**Matching a density specification within crystals of space group Pmm2**

This memo reports a search among 9 crystals of space group Pmm2 for one with a density of 3.5 g/cm³, to within 0.1 g/cm³. Candidates are calculated one after another with PBE+D3(BJ) using VASP.

Already available for all candidates is the mean atomic mass, shown below.

| candidate | mean atomic mass (u) |
|---|---|
| V2BrClO2 | 41.5 |
| Sn3PbO4 | 78.4 |
| TiVWMoS8 | 52.9 |
| BaPbPI | 125.6 |
| AlGaB2As2N2 | 37.0 |
| CdHg3I2Br6 | 120.6 |
| VReMo2S8 | 57.1 |
| B2PN | 16.7 |
| TaVS5 | 56.0 |

Within crystals of space group Pmm2, the mean atomic mass and the density have tended to rise together: those with a higher mean atomic mass mostly have a higher density. This informs the choice.

A first calculation for V2BrClO2 returns 4.1 g/cm³. The value is above target. A lower mean atomic mass should help, so B2PN (mean atomic mass 16.7 u) was run next and gives 2.3 g/cm³. The next choice follows a straight line through the last two results, which reaches the target at a mean atomic mass near 33.2 u. Nearest remaining is AlGaB2As2N2 (37.0 u), with 4.0 g/cm³. After three runs, the search ends without a candidate. The guiding rule and the data collected place the required mean atomic mass between 16.7 u and 37.0 u, and no remaining untried candidate lies there. Closest result: AlGaB2As2N2, with 4.0 g/cm³.